The aim is to find which of 12 crystals that contain sulfur has a minimum direct gap of 2.150 eV, within 0.080 eV. The minimum direct gap is calculated with AM05 in SIESTA, one candidate at a time. For each candidate, the formation energy has already been calculated. These values are given in the table that follows.

```
candidate	structure	formation energy (eV/atom)
MgS	rock salt	-1.4531
SrCuBiS3	Cmcm	-0.9456
Zn5Hg3S8	P3m1	-0.5323
Al5AgS8	F-43m	-0.9398
Al5CuS8	F-43m	-0.9811
SrLuCuS3	Cmcm	-1.7322
Al5AuS8	F-43m	-0.9026
Cd2SeS	P-4m2	-0.6035
Cu2PbS2	I4/mmm	-0.2467
Zn2TeS	P-4m2	-0.4878
Cd6Se5S	P3m1	-0.5457
Mg6Se5S	P3m1	-1.2448
```

Earlier results for crystals that contain sulfur show that those with a higher formation energy mostly have a smaller minimum direct gap. This guides the choice of candidates.

The search begins with Al5AgS8, and the calculation gives 1.313 eV.

Since the result is below the target, a crystal with a lower formation energy is chosen next. This is Mg6Se5S, whose formation energy is -1.2448 eV/atom, and its result is 2.758 eV.

A linear estimate from the last two results suggests a formation energy of roughly -1.1165 eV/atom. The closest remaining candidate is Al5CuS8 (-0.9811 eV/atom), which yields 1.501 eV.

The search ended without a match. Judging from the results so far and the rule that guided the search, the sought crystal should have a formation energy between -1.2448 eV/atom and -0.9811 eV/atom, but none of the untried candidates falls in that range. The closest result, 2.758 eV, belonged to Mg6Se5S.